Calculations with PBEsol in the unnamed code are used to determine the share of Ga replaced by In at which the lattice parameter c of AlGa (Pm) comes to 10.477 Å, within a tolerance of 0.040 Å. In answering it, we can draw only on calculations at 0, 25, 75 and 100 %, the settings at which runs are possible.

The search opens with a run at 25 %, and the result is 9.907 Å. So far the value is below the target. To learn which way to go, we make a second run at 75 %, and it returns 10.331 Å. A straight line through the last two runs reaches the target at about 92 %. The nearest available setting is 100 %, and there the result is 10.475 Å. Since this is within the tolerance, no further runs are needed, and the search ends after three runs.